Selecting a crystal from the crystals of three elements by its band gap

We sought which of 8 crystals of three elements has a band gap of 2.20 eV, within 0.10 eV, calculating the band gap one candidate at a time with LDA in Quantum ESPRESSO 7.5. The geometries were taken from earlier relaxations performed with PBEsol.

The previously known mean atomic masses of the candidates are collected in the following table.

| candidate | structure | mean atomic mass (u) |
|---|---|---|
| Sr2IN | R-3m | 79 |
| PdPtSi | Amm2 | 110 |
| Sc3TaO7 | C222_1 | 39 |
| Mg4H7F | Amm2 | 10 |
| ScAl3N4 | P3m1 | 23 |
| AlTlO2 | Fd-3m | 66 |
| RuPbSe4 | Cmmm | 104 |
| InTlS2 | R-3m | 96 |

Among crystals of three elements, a higher mean atomic mass has mostly gone with a smaller band gap in earlier results, and the choice of candidates is guided by this.

Calculated first, InTlS2 has a band gap of 0.32 eV. Since the result falls short of the target, we moved to a lower mean atomic mass and calculated Sc3TaO7 (39 u), obtaining 3.36 eV. A linear estimate from the last two results places the target near a mean atomic mass of 61 u. The closest remaining candidate is AlTlO2, with 66 u. It gives 2.14 eV. The search therefore ends with this crystal, which is the one that was sought.